The aim was to find the pressure at which the lattice parameter c of AlGaCu6 (Pmm2) reached 4.43 Å within 0.01 Å. This was determined from PBE calculations in SIESTA. The grid of settings comprised 0, 5, 10 and 15 GPa only.

At 0 GPa, the initial calculation yielded 4.53 Å. The value obtained so far was too high. Since pressure usually shortens the lattice parameters, the next run used 10 GPa, which gave 4.43 Å. The result met the target of 4.43 Å within the tolerance, so no further runs were made.